### Target transverse speed of sound: a search through crystals of two elements

Goal: among 14 crystals of two elements, a crystal with a transverse speed of sound of 3.7 km/s (within 0.1 km/s). Each candidate was run singly with optB88-vdW in CP2K. Candidates, with their mean atomic mass already known:

| candidate | structure | mean atomic mass (u) |
|---|---|---|
| ScAg | CsCl type | 76.41 |
| YCd | CsCl type | 100.66 |
| ZnS | rock salt | 48.72 |
| TaAs | WC type | 127.94 |
| HfN | rock salt | 96.25 |
| GaP | zinc blende | 50.35 |
| TiC | zinc blende | 29.94 |
| NbN | NiAs type | 53.46 |
| MgS | rock salt | 28.18 |
| NbC | rock salt | 52.46 |
| CdSe | rock salt | 95.69 |
| LaAg | CsCl type | 123.39 |
| GaN | zinc blende | 41.87 |
| RuSe2 | Pa-3 | 86.34 |

Earlier results for crystals of two elements showed that those with a higher mean atomic mass mostly had a lower transverse speed of sound. This guided the choice of candidates. The search began with MgS. Result: 4.8 km/s. The last result was above the target. Next was NbN, chosen for its higher mean atomic mass of 53.46 u, and it gave 4.6 km/s. Above target, so the search went to ScAg, whose mean atomic mass of 76.41 u is higher. Result: 2.2 km/s. Stopped the search after three runs. The results and the search rule placed the mean atomic mass of the wanted crystal between 53.46 u and 76.41 u. No remaining candidate had a mean atomic mass in that range. The closest was NbN, with 4.6 km/s.